We have 12 crystals that contain fluorine and want one with a minimum direct gap of 0.86 eV, allowing 0.10 eV. Calculations with PBE+D3(BJ) in SIESTA 5.4.2 are made for one candidate at a time.

We start from values of formation energy that were already calculated for every candidate:

| candidate | formation energy (eV/atom) |
|---|---|
| LiGaF4 (R-3m) | −2.8173 |
| LaAgF4 (P-6m2) | −3.2099 |
| BaCaF4 (R-3m) | −4.0530 |
| BaLiTeF (P4/nmm) | −2.4921 |
| Ca2ZnF6 (Immm) | −3.4849 |
| Li2SnF6 (P-31m) | −2.9705 |
| CaPbF4 (R-3m) | −3.2645 |
| NaPF4 (Cmcm) | −2.4582 |
| Ca2BeF6 (Immm) | −3.4759 |
| KLaF4 (P-6m2) | −3.8408 |
| LiLaF4 (P-6m2) | −3.7766 |
| BaAuTeF (P4/nmm) | −1.9837 |

To choose the next candidate, we use a trend seen in earlier results for crystals that contain fluorine: where the formation energy is higher, the minimum direct gap is mostly smaller.

The search opens with LiLaF4. Its minimum direct gap is 5.09 eV. The result is above the target. We therefore try BaAuTeF, with a higher formation energy of −1.9837 eV/atom, and obtain 0.92 eV. The search is finished, since this crystal comes close enough to 0.86 eV. It took two runs.